**Searching crystals that contain indium for a target effective hole mass**

The aim is to find, among 9 crystals that contain indium, one with an effective hole mass of 1.20 mₑ, within a tolerance of 0.06 mₑ. The calculations use LDA in Quantum ESPRESSO 7.5 and are done one candidate at a time.

We already have the band gap of every candidate from earlier calculations. These values are:

| candidate | structure | band gap (eV) |
|---|---|---|
| ScGa2InO6 | P-6m2 | 2.003 |
| AlInAg2Te4 | I-4 | 0.540 |
| InBN2 | P3m1 | 0.901 |
| InAsO4 | Cmcm | 1.718 |
| InB2N3 | P3m1 | 0.546 |
| Sc2AlInN4 | R-3m | 1.289 |
| AlGaIn4N6 | P3m1 | 0.402 |
| Sc3AlIn2N6 | C2/m | 0.852 |
| ScInN2 | P-4m2 | 1.323 |

For crystals that contain indium, earlier results suggest that a larger band gap usually comes with a larger effective hole mass, and the search follows this.

1. The first candidate is AlInAg2Te4, whose effective hole mass comes out at 0.17 mₑ.
2. The value lies below the target. The next candidate, ScInN2, has a larger band gap of 1.323 eV and yields 1.07 mₑ.
3. Since the value falls short of the target, InAsO4 was taken next because of its larger band gap of 1.718 eV. The result is 1.61 mₑ.

No candidate was found. Going by the results collected and the rule used to choose candidates, a crystal that meets the target would have a band gap between 1.323 eV and 1.718 eV. None of the candidates still untried falls there. The best result, 1.07 mₑ, belongs to ScInN2.